Among 11 crystals of space group P-3m1, we look for one whose formation energy comes to -0.75 eV/atom, allowing 0.09 eV/atom either way. We calculate the formation energy with MACE-MPA-0 in MACE, one crystal at a time.

Earlier calculations give us the mean nearest-neighbour distance of every candidate. These values are collected in the following table.

| candidate | mean nearest-neighbour distance (Å) |
|---|---|
| Zr2HfC3 | 2.3447 |
| Zr4SeC2S | 2.4395 |
| Th2ZrO6 | 2.3110 |
| Ti2CrN3 | 2.0776 |
| Al3Pt2 | 2.5201 |
| NiSi2 | 2.3719 |
| Sr2NbSbTe6 | 3.0103 |
| Zr3C2N | 2.3239 |
| Al6NiAg3 | 2.5630 |
| ScBiO3 | 2.2483 |
| Zr2HfN3 | 2.2694 |

Earlier calculations on crystals of space group P-3m1 show a trend that guides our choice: crystals of this kind with a larger mean nearest-neighbour distance mostly have a higher formation energy. The first candidate is Al6NiAg3. Its formation energy comes out as -0.10 eV/atom. To bring the value down, a crystal with a smaller mean nearest-neighbour distance is needed. Zr4SeC2S, with a mean nearest-neighbour distance of 2.4395 Å, gives -1.29 eV/atom. Joining the last two results with a straight line points to a mean nearest-neighbour distance near 2.4955 Å. We choose Al3Pt2, whose mean nearest-neighbour distance of 2.5201 Å is closest, and get -0.99 eV/atom. Here the search stops without a result. If we follow the rule that guided it and look at the values gathered so far, the mean nearest-neighbour distance we are after should be between 2.5201 Å and 2.5630 Å. No untried candidate sits inside those bounds. Of all the crystals we computed in three runs, Al3Pt2 came closest, with a value of -0.99 eV/atom.